Among 10 crystals of three elements, we searched for one with a minimum direct gap of 0.611 eV, within 0.080 eV, calculating one candidate at a time with VASP 6.6.1 at the rev-vdW-DF2 level.

From earlier calculations, the formation energy is available for all candidates. These values are listed below.

```json
[
  {"candidate": "Ca3SnBr8 (P3m1)", "formation energy (eV/atom)": -1.999},
  {"candidate": "MgSn3O4 (P4mm)", "formation energy (eV/atom)": -1.690},
  {"candidate": "SiCN2 (Pmn2_1)", "formation energy (eV/atom)": -0.100},
  {"candidate": "B6PN5 (P-62m)", "formation energy (eV/atom)": -0.885},
  {"candidate": "B4PN3 (P-6m2)", "formation energy (eV/atom)": -0.312},
  {"candidate": "MgPbO2 (P4/nmm)", "formation energy (eV/atom)": -1.872},
  {"candidate": "HfTiS4 (P3m1)", "formation energy (eV/atom)": -1.570},
  {"candidate": "WMoTe4 (Pmmn)", "formation energy (eV/atom)": -0.156},
  {"candidate": "Mg3ICl5 (P31m)", "formation energy (eV/atom)": -1.932},
  {"candidate": "MgGe3O4 (P4mm)", "formation energy (eV/atom)": -1.507}
]
```

Since earlier results for crystals of three elements show that a higher formation energy mostly goes with a smaller minimum direct gap, the candidates are chosen with this in mind.

For the first candidate, Ca3SnBr8, the calculation gives 2.476 eV. With the result above the target, we turned to B6PN5, whose formation energy of −0.885 eV/atom is higher, and found 1.086 eV. On a linear estimate, the target should be met at a formation energy near −0.504 eV/atom. B4PN3, with a formation energy of −0.312 eV/atom, is the nearest of the remaining crystals and gives 0.212 eV. The search therefore concludes without finding a suitable crystal. According to the guiding rule and the values obtained so far, the formation energy of the wanted crystal should lie between −0.885 eV/atom and −0.312 eV/atom, but every untried candidate lies outside this window. The nearest value, 0.212 eV, was found for B4PN3.